For InAlSb2 (P-4m2), we ask which biaxial strain in the (110) plane gives a minimum direct gap of 0.74 eV, with a tolerance of 0.01 eV, and answer it with revTPSS runs in VASP 6.6.1. Runs can be performed at -1, 0, +1 and +2 %, but not at any intermediate setting.

Starting at 0 %, we obtain 0.71 eV. The result falls short of the target, and with one point the direction is unclear. At +2 % we obtain 0.46 eV.

The last step went the wrong way, so we try -1 %, on the other side, which gives 0.74 eV. That result meets the target of 0.74 eV within the tolerance, and we stop after three runs.